### Searching crystals that contain magnesium for a given shear modulus

For 9 crystals that contain magnesium I look for a shear modulus of 41 GPa, allowing 2 GPa. The shear modulus is calculated in UPET with PET-OMAD-S, one candidate after another.

For each candidate, the table gives its volume per atom from earlier calculations.

| candidate | structure | volume per atom (Å³) |
|---|---|---|
| NaMg2AlTe4 | I-42m | 33.605 |
| MgBe3 | P-6m2 | 11.496 |
| Na4MgCd | I422 | 30.687 |
| Y2MgB6 | R-3m | 11.156 |
| MgSiAs2 | I-42d | 23.375 |
| MgBeSe4 | P2_1/c | 19.203 |
| MgCd2S3 | Imm2 | 23.955 |
| MgPb3Se4 | Pm-3m | 26.810 |
| MgSnC2N4 | C2/m | 13.172 |

Earlier results for crystals that contain magnesium show that those with a larger volume per atom mostly have a lower shear modulus, and I use this to guide the choice.

Beginning with NaMg2AlTe4, I get 9 GPa.

To bring the value up I take MgPb3Se4, whose volume per atom of 26.810 Å³ is smaller. It yields 26 GPa.

On a straight line through the last two results the target lies at a volume per atom of about 20.814 Å³, so I go to MgBeSe4, which comes nearest among the rest at 19.203 Å³. It yields 42 GPa.

The search is complete after three runs, since this is the crystal sought.